For MgSiN2 (Pna2_1), which biaxial strain in the (001) plane gives a volume per atom of 10.700 Å³, to within 0.020 Å³? Calculations with PBE, run in VASP, will tell us. The runs are restricted to -0.8, 0, +0.8 and +1.6 %, and no other settings can be used.

A first run at 0 % yields 10.833 Å³. The value so far is too high. Since stretching a crystal usually gives it more volume, the next setting should be -0.8 %, which gives 10.708 Å³. This result is close enough to the target, so no further runs are needed.